The aim here is to find, among 11 crystals that contain lithium, one with a minimum direct gap of 3.662 eV to within 0.100 eV. Each candidate gets its own LDA calculation in GPAW 26.7.0, one after the other. For each candidate, the mean nearest-neighbour distance is known from calculations done before. The values are:

| candidate | structure | mean nearest-neighbour distance (Å) |
|---|---|---|
| LiTaO3 | Cmcm | 1.88 |
| LiInBr4 | Cmmm | 2.62 |
| BaLiP | P-62m | 2.97 |
| LiNbO3 | cubic perovskite | 2.10 |
| LiTlSe2 | I-42d | 2.52 |
| SrLiAs | P-6m2 | 2.75 |
| Li2NbSbO6 | R-3 | 1.96 |
| LiBeAs | P4/nmm | 2.40 |
| LiAgTe | half-Heusler | 2.74 |
| LiTaO3 | P4/mbm | 2.03 |
| LiYTe2 | R-3m | 2.97 |

In earlier results for crystals that contain lithium, those with a larger mean nearest-neighbour distance have tended to show a smaller minimum direct gap, and we use that to choose the next candidate.

The search opens with SrLiAs. Its minimum direct gap is 0.823 eV. The value is too low, so we went for LiTaO3 (Cmcm), which has a smaller mean nearest-neighbour distance of 1.88 Å. It gives 3.820 eV. The straight line through the last two results reaches the target at a mean nearest-neighbour distance of about 1.93 Å, so Li2NbSbO6, with 1.96 Å, is next. It comes out at 3.630 eV. With that, we have found the crystal we wanted, and no further candidates need checking.